Calculations with PET-OMat-S in UPET were used to find at which shear strain between [001] and [110] the mean nearest-neighbour distance of CaTl (CsCl type) came to 3.346 Å, within 0.003 Å. The calculations could be set up only at the following settings: 0, +1.12, +2.25 and +3.38 %.

The search began at +3.38 %, which gave 3.328 Å. The value from the first run, made at the edge of the available settings, was too low. This left settings on one side only. +2.25 % came next and gave 3.346 Å. This met the target within the tolerance. In all, two runs were made.